The aim is the thickness of a film with (100) faces at which ThSO (P4/nmm) has a minimum direct gap of 1.754 eV (tolerance 0.090 eV). Runs were done with PBEsol in the unnamed plane-wave code. The setting can only take the values 3.9, 5.9, 7.9 and 9.8 Å.

A first run at 7.9 Å yields 2.128 eV.

The value is above target. To find the direction, a second run at 5.9 Å gives 2.390 eV.

Since the last step went away from the target, a run at 9.8 Å on the other side gives 1.729 eV.

This is on target: 1.729 eV at 9.8 Å. Total: three runs.

The full list of runs, in order of execution:

| thickness (Å) | minimum direct gap (eV) |
|---|---|
| 7.9 | 2.128 |
| 5.9 | 2.390 |
| 9.8 | 1.729 |